Problem: from 11 aluminium-doped crystals that contain nitrogen, find a crystal with a maximum gap near the Fermi level of 4.962 eV (tolerance 0.100 eV). The maximum gap near the Fermi level is computed with PBEsol in VASP for one candidate at a time. Earlier calculations give the following values of change in volume per atom for the candidates.

| candidate | crystal structure | defect | change in volume (%) |
|---|---|---|---|
| Ge3N4 | P6_3/m | Al-doped, cell of 28 atoms | 0.36 |
| Sn3N4 | P6_3/m | Al-doped, cell of 28 atoms | -2.34 |
| Sc2InN3 | I4/mmm | Al-doped, cell of 30 atoms | -1.40 |
| Si3Sn3N8 | C2 | Al-doped, cell of 28 atoms | 0.94 |
| ZnN2O6 | Pa-3 | Al-doped, cell of 36 atoms | -3.98 |
| Zr3Ge3N8 | C2 | Al-doped, cell of 28 atoms | 0.31 |
| Sc4InN5 | I4/m | Al-doped, cell of 40 atoms | -1.71 |
| Sc3InN4 | Pmmm | Al-doped, cell of 32 atoms | -2.19 |
| Sc5InN6 | P2/m | Al-doped, cell of 24 atoms | -1.87 |
| Mg2SiSnN4 | C2 | Al-doped, cell of 32 atoms | 1.37 |
| BN | wurtzite | Al-doped, cell of 48 atoms | 2.91 |

For aluminium-doped crystals that contain nitrogen, earlier results indicate that a larger change in volume per atom mostly goes with a larger maximum gap near the Fermi level. The search uses this relation.

First, Al-doped Sn3N4 is calculated, with a maximum gap near the Fermi level of 0.564 eV. This is too low, so a crystal with a larger change in volume per atom is taken next: Al-doped BN, with 2.91 %. It gives 4.941 eV. The search ends here after two runs: this crystal meets the target.